Problem: at which pressure does the minimum direct gap of HfSiO4 (I4_1/amd) reach 5.701 eV, within 0.010 eV? I answer this with WC calculations in SIESTA. I did not relax the structures again, as this had been done beforehand with PBEsol. The settings available to me are 0, 3, 6 and 12 GPa, and nothing in between.

I start at 3 GPa, which gives 5.666 eV. The result falls short of the target. I do not yet know the direction, so I try 12 GPa next, giving 5.877 eV. With the target between the values at 3 GPa and 12 GPa, I go to 6 GPa and find 5.741 eV. The results for 3 GPa and 6 GPa lie on either side of the target of 5.701 eV, and there is no setting between them. Neither is within the tolerance. The closer one is 3 GPa, with 5.666 eV. By linear interpolation the target corresponds to about 4.4 GPa.